**A search over crystals that contain chlorine for a given mean nearest-neighbour distance**

The question here is which of 9 crystals that contain chlorine has a mean nearest-neighbour distance of 2.460 Å, within 0.020 Å. The mean nearest-neighbour distance is calculated with PET-MAD-S 1.6+D3(BJ) in UPET, one candidate at a time.

Here are the candidates with their mean atomic masses, which are known in advance:

```json
[
  {"candidate": "Ti3Br5ClF6 (C2)", "mean atomic mass (u)": 46},
  {"candidate": "Ti2Br3Cl5 (P1)", "mean atomic mass (u)": 51},
  {"candidate": "ScTaCl8 (P2)", "mean atomic mass (u)": 51},
  {"candidate": "TiAsCl (P3m1)", "mean atomic mass (u)": 53},
  {"candidate": "K2PdCl4 (P4/mmm)", "mean atomic mass (u)": 47},
  {"candidate": "LuBe2N2Cl (P-6m2)", "mean atomic mass (u)": 43},
  {"candidate": "CuSbPCl (P3m1)", "mean atomic mass (u)": 63},
  {"candidate": "ZrHfCl8 (P-1)", "mean atomic mass (u)": 55},
  {"candidate": "BaCdCl2F2 (R-3m)", "mean atomic mass (u)": 60}
]
```

Earlier results for crystals that contain chlorine show that those with a higher mean atomic mass mostly have a larger mean nearest-neighbour distance, so I used that to guide the choice.

I started with ZrHfCl8, which gave 2.385 Å. The result lies below the target. The next candidate was BaCdCl2F2, with a higher mean atomic mass of 60 u, and it gave 2.473 Å. That matches the target of 2.460 Å within the tolerance, so this is the crystal I was looking for. It took two runs to find it.